Adjusting the biaxial strain in the (001) plane to obtain a target density for TiSi (rock salt)

The aim was to find the biaxial strain in the (001) plane at which the density of TiSi (rock salt) reached 4.04 g/cm³ within 0.01 g/cm³. This was determined from PBEsol calculations in SIESTA. The grid of settings comprised -1.5, -1, -0.5 and 0 % only.

The search began at -0.5 %, where the value was 3.97 g/cm³. The value obtained so far was too low. Since stretching a crystal usually lowers its density, the next run used -1.5 %, which gave 4.03 g/cm³. The result met the target of 4.04 g/cm³ within the tolerance, so no further runs were made.